Finding the thickness of a film with (100) faces that gives ZrSiO4 (I-4m2) a chosen ionisation energy

The question is this. At which thickness of a film with (100) faces does the ionisation energy of ZrSiO4 (I-4m2) reach 5.53 eV, within 0.10 eV? We answer it with calculations using PBE in CP2K. Runs can only be made at 3.7, 5.6, 7.4 and 9.3 Å.

At 3.7 Å, the starting point, the value comes out as 7.43 eV. The first setting tried was the outermost one available. The value it produced was too high. Only one direction is left open. The next run uses 7.4 Å and returns 5.88 eV. That step brought us closer but did not reach the target. We go on to 9.3 Å and obtain 5.49 eV. This is within the tolerance of the target, so the search ends after three runs.